### Finding the thickness of a film with (110) faces that gives InP (zinc blende) a target band gap

We want the band gap of InP (zinc blende) to come to 1.81 eV, give or take 0.05 eV, and we look for the thickness of a film with (110) faces that does this. Each run is a PBE calculation in VASP. Our choice is restricted to 4.2, 8.4, 12.6 and 16.9 Å, because these are the only settings at which a run can be done.

The starting run at 12.6 Å comes out at 1.00 eV. We are below the target and need a second point to find the direction. At 16.9 Å the result is 0.88 eV. The last step went the wrong way, so we turn to 4.2 Å, on the other side. This gives 1.83 eV. With this, we are within the tolerance of the target, and no further runs are needed.